The question for Si7PbC8 (R3m) is at which biaxial strain in the (0001) plane its minimum direct gap reaches 2.42 eV, within 0.01 eV. We answer it with GFN1-xTB calculations in tblite. We did not relax the structures with the same method. They had been relaxed with PBEsol before these calculations. Only the settings -1, -0.5, 0, +0.5 and +1 % are available for runs.

A first run at 0 % yields 2.37 eV. Too low, and with one run we do not know in which direction to change the setting. The second run, at +0.5 %, gives 2.42 eV. This result is inside the tolerance, so the search is complete.